Which of 10 crystals that contain bismuth has a minimum direct gap of 3.815 eV, to within 0.100 eV? To answer this, the minimum direct gap is calculated candidate by candidate with r2SCAN+rVV10, using VASP. The structures used here were not relaxed in the present calculations but had previously been relaxed with PBE. The candidates are listed below together with their mean atomic mass, which is known beforehand.

```
candidate  structure  mean atomic mass (u)
KZr2BiO6        Pmm2                    53
CsBiF6           R-3                    57
Cu2BiSbS4     P2_1/m                    73
LiBiO3          R-3c                    53
ScBiO3           R3m                    60
Bi2SeO2       I4/mmm                   106
Bi3AsO7          P-1                    74
ScPb2BiO6      Fm-3m                    76
NaLuBiI       P4/mmm                   133
Mn2BiCl        P-6m2                    89
```

The choice of candidate follows a trend seen in earlier results for crystals that contain bismuth: where the mean atomic mass is higher, the minimum direct gap is mostly smaller.

1. For NaLuBiI, with which the search opens, the result is 0.201 eV.
2. The result is below the target, so we continue with ScBiO3, a candidate with a lower mean atomic mass (60 u), and obtain 3.787 eV.

This crystal thus meets the target within the tolerance, which concludes the search after two runs.